### Tuning the uniaxial stress of Al2CoRu (P4/mmm) by strain along [001] under uniaxial stress

Target: uniaxial stress of Al2CoRu (P4/mmm) equal to 3.695 GPa, within 0.700 GPa. The strain along [001] under uniaxial stress needed is found from PBE calculations in VASP. Only the settings -3, -1.5, +1.5 and +3 % are available for calculation.

Starting at +3 %, a value of 6.478 GPa is found. Because more stretching needs more tensile stress, and the value obtained so far is too high, the search was moved to +1.5 %. This run gave 3.456 GPa. This meets the target of 3.695 GPa within the tolerance. No further runs were made. The interpolated setting for 3.695 GPa is about +1.62 %.